**The transverse speed of sound of crystals of space group Cm: a search for a target value**

Out of 12 crystals of space group Cm, we look for a crystal whose transverse speed of sound comes to 2.644 km/s, allowing 0.100 km/s. Its transverse speed of sound is computed candidate by candidate with PBE in VASP 6.6.1. Each candidate's volume per atom is available from earlier calculations, and the table that follows sets these values side by side.

\begin{tabular}{lr}
\hline
candidate & volume per atom (Å³) \\
\hline
Si5SnC6 & 11.34 \\
Ge2Sn2Te3Se & 29.52 \\
Al2GaInSb4 & 31.65 \\
ZrHfPb2O6 & 14.83 \\
MgZn5O6 & 12.37 \\
Al2InSb2As & 29.69 \\
NaZrTiBiO6 & 16.59 \\
AlIn2As2P & 26.33 \\
Al6AsPN4 & 13.56 \\
SnPb2SeS2 & 27.50 \\
AlGaIn2AsP3 & 24.13 \\
AlGa3SbAs2P & 24.45 \\
\hline
\end{tabular}

Among crystals of space group Cm, a larger volume per atom has mostly gone together with a lower transverse speed of sound in earlier results, and the search uses this to decide which candidate to try. We start with Ge2Sn2Te3Se, for which the calculation gives 1.761 km/s. The result falls short of the target. We therefore choose AlGa3SbAs2P, with its smaller volume per atom of 24.45 Å³, and the calculation gives 2.899 km/s. Drawing a straight line through the two latest results, we expect the target near a volume per atom of 25.59 Å³. The closest remaining candidate is AlIn2As2P (26.33 Å³), which yields 2.622 km/s. With that, the search is over, since this crystal matches the target within the tolerance after three runs.